# Worked example: searching crystals that contain lead for a target Debye temperature

Our goal is a crystal with a Debye temperature of 179.49 K, allowing 9.00 K either way. There are 11 crystals that contain lead to choose from, and each calculation, done with PET-MAD-S 1.6 in UPET, covers one of them.

To guide the choice, we use the mean atomic mass, which is known for all candidates:

```
candidate    structure  mean atomic mass (u)
Li2HgPbTe4       I-42m                 116.5
Cs2CdPbF6        Fm-3m                  69.9
GePb3C2           P3m1                 119.7
CaAl4PbSe8        P422                  70.5
Ge3Sn5Pb2           Cm                 122.6
Pb2BrClF2         P4mm                  94.6
CdPbAs2          P-4m2                 117.4
Mg4PbS5         I4/mmm                  46.5
CuPbPF          P4/mmm                  80.2
Si4GeSnPbC5         Pm                  47.6
Nb6AlPb           Pm-3                  99.0
```

Earlier results for crystals that contain lead show that those with a higher mean atomic mass mostly have a lower Debye temperature. We use this to guide the choice.

Our first calculation is for Pb2BrClF2, and it gives a Debye temperature of 191.58 K. Since the result exceeds the target, the next candidate has a higher mean atomic mass. This is Nb6AlPb (99.0 u), which gives 331.53 K. So Nb6AlPb did not behave as the rule of thumb predicts. The mean atomic mass does not tell the whole story, but we continue the search. Since the result exceeds the target, the next candidate has a higher mean atomic mass. This is Ge3Sn5Pb2 (122.6 u), which gives 185.02 K. This crystal fits the target, and the search is done.